Screening crystals that contain strontium for a set value of volume per atom

Among 10 crystals that contain strontium, one is sought whose volume per atom equals 13.17 Å³ to within 0.07 Å³. Candidates are calculated one by one with PBEsol+U in the unnamed plane-wave code. For all candidates, the mean atomic mass is known in advance. The values are as follows.

| candidate | structure | mean atomic mass (u) |
|---|---|---|
| BaSrHf2O6 | Cmmm | 67.8 |
| BaSrHfTiO6 | Pmmm | 54.7 |
| Sr2ZrTiO6 | Fm-3m | 41.0 |
| SrCeO3 | P3m1 | 55.1 |
| Sr2HfGeO6 | Fm-3m | 52.2 |
| BaSrZrTiO6 | F-43m | 46.0 |
| Sr2TiSnO6 | P4/mmm | 43.8 |
| Sr2TiGeO6 | Fm-3m | 39.2 |
| BaSrTi2O6 | Amm2 | 41.7 |
| Sr2ZrGeO6 | Fm-3m | 43.5 |

The choice is guided by earlier results for crystals that contain strontium. In these, a higher mean atomic mass mostly accompanies a larger volume per atom.

1. Starting with Sr2ZrGeO6, the result is 12.36 Å³.
2. A value below the target calls for a higher mean atomic mass. The choice is Sr2HfGeO6, whose mean atomic mass is 52.2 u, and its result is 12.26 Å³.
3. The value for Sr2HfGeO6 went against the rule of thumb, away from the target. This shows that the mean atomic mass does not account for everything. The search carries on. To raise the value, a candidate with a higher mean atomic mass is taken: SrCeO3, at 55.1 u. The result is 15.07 Å³.
4. The last two results, taken on a straight line, point to a mean atomic mass near 53.1 u. The next candidate is therefore BaSrHfTiO6, at 54.7 u, which gives 13.15 Å³.

The search is complete. This crystal is the one that was looked for.